Among 12 crystals of two elements, we search for one with a density of 7.34 g/cm³ within 0.20 g/cm³, calculating each candidate separately with PBE in VASP 6.6.1. The mean atomic mass is already known for each candidate and is listed in the table below.

```
candidate  structure  mean atomic mass (u)
Si3Sn           Cmmm                 50.74
GaAs       rock salt                 72.32
Sc4Te          Im-3m                 61.48
La6N           P-3m1                121.07
Nb2Br           Fddd                 88.57
Bi3F2          P-3m1                132.99
Ga5N           F-43m                 60.44
Mg2Be         rutile                 19.21
BF            P4/mmm                 14.90
SnTe3          Fd-3m                125.38
MgS             C2/m                 28.18
BiTe5          P-62m                141.16
```

Among crystals of two elements, a higher mean atomic mass has mostly come with a higher density in earlier results. The search used this to decide which candidate to try.

The first calculation, for Ga5N, gives 4.24 g/cm³. Too low, so a crystal with a higher mean atomic mass is tried: La6N, at 121.07 u, which gives 6.15 g/cm³. The value lies below the target. The next candidate, BiTe5, has a higher mean atomic mass of 141.16 u and gives 7.38 g/cm³. This crystal meets the target within the tolerance, which ended the search after three runs.